We want to find the strain along [100] under uniaxial stress at which the volume per atom of TaNbCoRu5 (Immm) reaches 14.549 Å³, within 0.020 Å³. To answer this, we run MACE-MPA-0 calculations in MACE. The settings open to us are limited to -3, -1.5, 0, +1.5 and +3 %, so only these can be considered.

A first run at +3 % gives a value of 14.706 Å³. The result is too high. Physics helps with the next choice here: stretching a crystal usually gives it more volume. Following this, we move to +1.5 %, which gives 14.626 Å³. By a linear estimate through the last two runs, the target lies near +0.1 %. The run at 0 %, the nearest available setting, gives 14.543 Å³. This value is close enough to the target, so the search is finished.